This section seeks the share of In replaced by Zr that brings the density of In4CN3 (Pm-3m) to 8.187 g/cm³, within 0.070 g/cm³. The calculations are done with PBEsol in VASP 6.6.1. Only the settings 0, 25, 50, 75 and 100 % were available for the runs.

Starting at 0 %, the calculation gives 8.322 g/cm³. A value that is too high at an end of the range leaves just one direction to go. So the search moves to 50 %. This run gives 7.684 g/cm³. With the target bracketed by the runs at 0 % and 50 %, the setting 25 % in between is chosen next. The result is 7.976 g/cm³. No setting reaches the target. The neighbouring settings 0 % and 25 % give results on either side of 8.187 g/cm³, but neither lies within the tolerance. The closer of the two is 0 %, with 8.322 g/cm³. A straight line between the two results reaches the target at about 10 %.

All of the runs described so far are summarised below, in the sequence in which they were performed.

| share replaced (%) | density (g/cm³) |
|---|---|
| 0 | 8.322 |
| 50 | 7.684 |
| 25 | 7.976 |